At which biaxial strain in the (110) plane does AlP (zinc blende) have a mean nearest-neighbour distance of 2.350 Å, to within 0.002 Å? Calculations with LDA in CP2K are used to answer this. The available settings are -1.2, 0, +1.2 and +2.4 %, and runs at settings in between are not possible.

Starting at +2.4 %, the calculation gives 2.365 Å. The value so far is too high. Because stretching a crystal usually moves its atoms apart, the next run uses +1.2 %, which gives 2.358 Å. The linear estimate through the last two points is about -0.2 %. At 0 %, the nearest setting available, the result is 2.351 Å. With this result inside the tolerance, no further runs are needed.